Which of 16 crystals that contain gadolinium had a bulk modulus of 77.39 GPa, within 4.00 GPa? We calculated one candidate after another with SevenNet-0 in SevenNet. The formation energy of each candidate was known from earlier calculations:

| candidate | structure | formation energy (eV/atom) |
|---|---|---|
| LaGdY10 | Cm | 0.00 |
| Gd3ZnC | Pm-3m | -0.33 |
| GdYIn2O6 | Cm | -2.49 |
| SrGdCu10 | P6/mmm | -0.13 |
| GdGa3O6 | C2/m | -2.24 |
| CeGd3O4 | Amm2 | -2.75 |
| GdScTe2 | R-3m | -1.32 |
| LaGdP2O8 | I-4m2 | -3.05 |
| NaGdSeS | R3m | -1.78 |
| LaGdCu2O4 | C2/m | -2.37 |
| Gd2TiN3 | Immm | -1.51 |
| GdMn2AlAs | I4mm | -0.50 |
| GdCN2F | Cmcm | -1.69 |
| GdGaO3 | R3c | -2.67 |
| Gd2GaAu2P | P-6m2 | -0.90 |
| Gd2AuSb4 | P-4m2 | -0.74 |

We relied on a trend seen earlier for crystals that contain gadolinium, where those with a higher formation energy mostly had a lower bulk modulus. The first candidate was Gd2TiN3, with a bulk modulus of 161.41 GPa. The result was above the target, so LaGdY10 came next, at a higher formation energy of 0.00 eV/atom. It gave 36.10 GPa. A linear estimate from the last two results gave a formation energy of about -0.50 eV/atom. The closest remaining candidate was GdMn2AlAs (-0.50 eV/atom), which gave 88.32 GPa. From a straight line through the two latest results, the target lay near a formation energy of -0.40 eV/atom. We took Gd3ZnC, at -0.33 eV/atom, and obtained 75.51 GPa. With this result the crystal was identified, and the search was complete.